Search over pressure for a target volume per atom of InCuSn (P4mm)

Search over pressure for InCuSn (P4mm). Target volume per atom: 20.1 Å³ within 0.1 Å³. Each run is a PBEsol calculation in SIESTA 5.4.2. Calculations can be done for 0, 1, 2 and 4 GPa and for no other settings.

At 0 GPa, the first calculation gives 20.4 Å³. Pressure lowers the volume per atom. The value so far is too high. So 2 GPa is tried next. It gives 19.8 Å³. Drawing a straight line through the two latest runs points to about 1.0 GPa. So the next run is at 1 GPa, which gives 20.1 Å³. The target was 20.1 Å³. This result is within the tolerance. No further runs are needed.